**Selecting a crystal with a set ionisation energy from films that contain mercury**

Task: find which of 15 films that contain mercury has an ionisation energy of 5.716 eV, within 0.050 eV. The ionisation energy is calculated for one candidate at a time with HSE06 in the unnamed plane-wave code.

The band gap of every candidate is known from earlier calculations and is listed below.

| candidate | crystal structure | film | band gap (eV) |
|---|---|---|---|
| Zn3Hg2Se5(100) | Imm2 | 6.2 Å | 2.2 |
| ZnCd2Hg2S5(010) | Cm | 4.1 Å | 2.7 |
| Mg2Zn2HgSe5(100) | I-4m2 | 6.2 Å | 2.3 |
| Cd4HgTe4Se(010) | Imm2 | 11.4 Å | 1.5 |
| ZnHgSe2(100) | Pna2_1 | 10.7 Å | 1.7 |
| MgHgTe2(110) | I-42d | 13.7 Å | 2.0 |
| MgZn2Hg2Te5(100) | I-4m2 | 8.9 Å | 1.7 |
| MgHgS2(010) | Cm | 8.2 Å | 2.8 |
| InHgPSe(11-20) | R3m | 6.3 Å | 1.7 |
| HgZnTe2(110) | I-42d | 11.1 Å | 1.7 |
| CdHg2Se2S(100) | Cmc2_1 | 12.8 Å | 1.5 |
| Mg2CdHgTe4(11-20) | P3m1 | 6.9 Å | 2.6 |
| AlAgHg2S4(100) | I-42m | 8.6 Å | 2.5 |
| Cd3Hg2SeS4(100) | I-4m2 | 8.3 Å | 1.8 |
| CdHgS2(100) | Pna2_1 | 7.2 Å | 2.0 |

The choice is guided by earlier results for films that contain mercury: a larger band gap there mostly comes with a higher ionisation energy. The search starts with Mg2Zn2HgSe5(100), whose ionisation energy comes out as 5.924 eV. Next, with a smaller band gap: MgHgTe2(110) (2.0 eV), giving 5.832 eV. Since the value is too high, the next candidate is ZnHgSe2(100), whose band gap is smaller (1.7 eV). Result: 6.040 eV. For ZnHgSe2(100), the result moved the wrong way despite its band gap, so the rule of thumb is not exact. The search goes on. To lower the result, Cd4HgTe4Se(010) is tried, with a smaller band gap of 1.5 eV. It gives 5.711 eV. The target is met by Cd4HgTe4Se(010) with 5.711 eV, after four runs.